Matching a given band gap among crystals of space group P2_1/m that contain sulfur

Which of 9 crystals of space group P2_1/m that contain sulfur has a band gap of 1.255 eV, within 0.200 eV? To answer this, the band gap is computed for each candidate in turn, with r2SCAN in VASP 6.6.1. Structural relaxation preceded these calculations and was performed with PBEsol. The candidates and their known mean atomic mass are listed below.

```
candidate	mean atomic mass (u)
In2BiSbSe2S2	97.8
Sn2SeS	87.1
Mo2SbS2	75.6
SbSI	93.6
ZrTiS4	44.6
MgCd3S4	61.2
ZrHfS4	66.3
BaCSNCl	46.2
KHS	24.1
```

The choice was guided by a trend found in earlier results for crystals of space group P2_1/m that contain sulfur: where the mean atomic mass is higher, the band gap is mostly smaller. The first candidate is Sn2SeS, with a calculated band gap of 0.624 eV. To raise the result, a candidate with a lower mean atomic mass is selected: Mo2SbS2 (75.6 u), giving 0.000 eV. Contrary to the rule of thumb, Mo2SbS2 gives a value further from the target. The mean atomic mass is therefore not the sole factor, and the search goes on. To raise the result, a candidate with a lower mean atomic mass is selected: MgCd3S4 (61.2 u), giving 1.117 eV. Its value lies within the tolerance, and it is thus the crystal sought.